## Adjustment of the mean nearest-neighbour distance of MgSnN2 (R3m) through the pressure

The aim is to identify the pressure for which the mean nearest-neighbour distance of MgSnN2 (R3m) equals 2.0045 Å to within 0.0020 Å. This is addressed by calculations with UPET 0.3.1 at the PET-OMAD-S level. The settings accessible to the calculations are restricted to 0, 2.5, 5, 7.5 and 10 GPa.

The search is started at 0 GPa, which yields 2.0479 Å. Because pressure usually brings the atoms closer together, and the current value is too high, the search was moved to 2.5 GPa. There, 2.0368 Å was obtained. A straight line through the last two results reaches the target at about 9.8 GPa. The nearest available setting, 10 GPa, gives 2.0052 Å. This result meets the target within the tolerance. The search was accordingly concluded, three runs having been made in all.